# Searching over the strain along [001] under uniaxial stress for a target density in NiGe (Pnma)

This section shows how the strain along [001] under uniaxial stress needed for a density of 8.367 g/cm³ in NiGe (Pnma) can be found by calculation. We accept a deviation of 0.006 g/cm³ and use PBEsol in the unnamed code. The available settings are limited to -2, -1, 0, +1 and +2 %, and the answer must be sought among these.

A first calculation is made at 0 %. The result is 8.319 g/cm³.

The current value is too low. From physics we expect the following: stretching a crystal usually lowers its density. Following this, we continue with −2 % and obtain 8.378 g/cm³.

The runs at −2 % and 0 % lie on either side of the target. We therefore choose −1 %, which lies between them, and obtain 8.348 g/cm³.

No available setting gives a result within the tolerance. The neighbouring settings −2 % and −1 % give results on either side of the target of 8.367 g/cm³, yet both miss it. Of these, −2 % comes closest, with 8.378 g/cm³. Interpolating linearly between them, we would expect the target at about −1.6 %.